## Finding the pressure at which Si7Ge3 (R3m) reaches a target volume per atom

The task is to tune the pressure for Si7Ge3 (R3m) until its volume per atom is 20.14 Å³, give or take 0.06 Å³. Each run is a Tersoff calculation in LAMMPS. The setting is limited to a fixed set. It can take 0, 1.5, 3 and 6 GPa, and nothing in between.

Starting at 0 GPa gives 20.77 Å³.

So far the value is too high. Physics helps here: pressure lowers the volume per atom. The next run therefore uses 3 GPa and gives 20.14 Å³. So 3 GPa is the answer. It gives 20.14 Å³, which meets the target of 20.14 Å³.